Find the biaxial strain in the (0001) plane for which the mean nearest-neighbour distance of Ge3N4 (P31c) is 1.8311 Å, to within 0.0010 Å. The mean nearest-neighbour distance comes from PBEsol calculations in VASP. The available settings are -2, -1, 0, +1 and +2 %. There are no runs at any other setting.

Starting point: -1 %, which gives 1.8282 Å.

The value so far is too low. Since stretching a crystal usually moves its atoms apart, the next setting to try is +1 %, on the side that this points to. It gives 1.8404 Å.

Since the target lies between the values at -1 % and +1 %, we pick 0 % from that range. Result: 1.8341 Å.

The results for -1 % and 0 %, two neighbouring settings, lie on either side of 1.8311 Å. Neither is within the tolerance. Closest is -1 %, at 1.8282 Å. Joining the two results with a straight line, the target is reached at about -0.5 %.